The aim is to identify, among 12 crystals that contain copper, a crystal whose mean nearest-neighbour distance is 1.962 Å to within 0.030 Å. Candidates are calculated one after another with r2SCAN using VASP 6.6.1.

Listed below is the mean atomic mass of each candidate, which is known beforehand.

```json
[
  {"candidate": "CuAgHgSiSe4", "structure": "I-4", "mean atomic mass (u)": 89},
  {"candidate": "In4CuAg3", "structure": "Pmm2", "mean atomic mass (u)": 106},
  {"candidate": "InCuSn", "structure": "P3m1", "mean atomic mass (u)": 99},
  {"candidate": "ZnCu2SiSe3S", "structure": "P1", "mean atomic mass (u)": 61},
  {"candidate": "Sr2CuWO6", "structure": "Fm-3m", "mean atomic mass (u)": 52},
  {"candidate": "KTaCu2Se4", "structure": "Ama2", "mean atomic mass (u)": 83},
  {"candidate": "CaCu2O4", "structure": "I4_1/a", "mean atomic mass (u)": 33},
  {"candidate": "LiCu2F4", "structure": "spinel", "mean atomic mass (u)": 30},
  {"candidate": "ScAl8Cu4", "structure": "I4/mmm", "mean atomic mass (u)": 40},
  {"candidate": "Zn5CuO6", "structure": "P3m1", "mean atomic mass (u)": 41},
  {"candidate": "ZnCu2PbS4", "structure": "Pmn2_1", "mean atomic mass (u)": 66},
  {"candidate": "TiNbAl5Cu", "structure": "P4/mmm", "mean atomic mass (u)": 42}
]
```

In earlier results for crystals that contain copper, the mean nearest-neighbour distance was mostly larger when the mean atomic mass was higher. This tendency is used to select among the candidates.

1. Calculated first, InCuSn has a mean nearest-neighbour distance of 2.685 Å.
2. The value is above the target. Next comes a crystal with a lower mean atomic mass: ScAl8Cu4, at 40 u. Its result is 2.596 Å.
3. To bring the result down, a crystal with a lower mean atomic mass is chosen, namely LiCu2F4 at 30 u, and it yields 1.966 Å.

The search therefore ends with this crystal, having required three runs in total.